Screening of crystals of space group Imm2 that contain oxygen for a given formation energy

This section searches 11 crystals of space group Imm2 that contain oxygen for a formation energy of -2.4237 eV/atom ± 0.0800 eV/atom. Calculations use PBEsol in Quantum ESPRESSO, one candidate at a time.

Earlier calculations give the following volume per atom for each candidate.

```
candidate	volume per atom (Å³)
Sr2Ca2Bi2O	28.55
Zr2SiGeO8	10.70
Al2W2SO7	11.09
CaHfAl2O6	9.91
Sn2Pb4Bi2O13	15.11
Na3PN2O6	14.28
NaTi2O4	12.01
Mg4Cd3O7	13.58
SrCaTi2O6	11.45
NbV2WO8	10.65
ZrTiPb2O6	13.32
```

Trend used for selection, valid for crystals of space group Imm2 that contain oxygen: a larger volume per atom usually goes with a higher formation energy, according to earlier results.

First calculated: NaTi2O4, with a formation energy of -2.7711 eV/atom.

Too low. Next candidate with a larger volume per atom: Na3PN2O6 (14.28 Å³), result -1.2126 eV/atom.

Fitting a straight line to the last two points gives a volume per atom of about 12.52 Å³. ZrTiPb2O6, at 13.32 Å³, is the nearest match left. It yields -2.4522 eV/atom.

This crystal fits the search, which ends after three runs.